Using PBEsol in the unnamed plane-wave code, we calculate the minimum direct gap of 10 films with (110) faces one after the other until one of them comes within 0.100 eV of 1.768 eV. For each candidate, the mean nearest-neighbour distance from earlier calculations is listed here.

<table>
<tr><th>candidate</th><th>crystal structure</th><th>film</th><th>mean nearest-neighbour distance (Å)</th></tr>
<tr><td>TiPtSn2Te8(110)</td><td>–</td><td>11 Å, Ti at the surface</td><td>2.708</td></tr>
<tr><td>BeTe(110)</td><td>zinc blende</td><td>17.8 Å</td><td>2.404</td></tr>
<tr><td>BeSnAs2(110)</td><td>I-42d</td><td>15.8 Å</td><td>2.330</td></tr>
<tr><td>Ti3Pb2O8(110)</td><td>C2/m</td><td>5.3 Å</td><td>1.917</td></tr>
<tr><td>GaAlN2(110)</td><td>–</td><td>8 Å, Al at the surface</td><td>2.042</td></tr>
<tr><td>Be5Sn5Sb4P6(110)</td><td>–</td><td>10 Å, Sb at the surface</td><td>2.278</td></tr>
<tr><td>HfO2(110)</td><td>P2_1/c</td><td>7.2 Å</td><td>2.010</td></tr>
<tr><td>La2SeNF(110)</td><td>C2/m</td><td>11.4 Å</td><td>2.445</td></tr>
<tr><td>SrCaSbI(110)</td><td>P4/mmm</td><td>9.9 Å</td><td>3.164</td></tr>
<tr><td>K2NaAlF6(110)</td><td>Fm-3m</td><td>8.6 Å</td><td>2.024</td></tr>
</table>

In films with (110) faces, as earlier results show, the minimum direct gap mostly decreases as the mean nearest-neighbour distance becomes larger. This served as our guide in the search.

The search begins with Be5Sn5Sb4P6(110). Its minimum direct gap is 0.586 eV. The result is below the target. We therefore pick HfO2(110), whose mean nearest-neighbour distance is smaller at 2.010 Å, and obtain 4.012 eV. Too high, so we move to a larger mean nearest-neighbour distance. The candidate GaAlN2(110) has 2.042 Å and gives 1.749 eV. Since this crystal meets the target, we stop here.